Target transverse strain for BaTiS3 (P6_3/mmc), varying the strain along [1-100] under uniaxial stress

For BaTiS3 (P6_3/mmc), the strain along [1-100] under uniaxial stress is varied until the transverse strain is -0.13 % within 0.03 %. Each run is a SevenNet-0+D3(BJ) calculation in SevenNet. The settings open to us are limited to -1, -0.5, +0.5 and +1 %.

Starting at -1 %: 0.29 %. Next run: -0.5 %, chosen because the value is too high and a crystal that is stretched in one direction usually shrinks across it. It gives 0.14 %. By a straight line through the last two points, the target lies at about +0.40 %. The run at +0.5 %, the closest setting available, gives -0.14 %. The search ends with this run, as the result lies within the tolerance.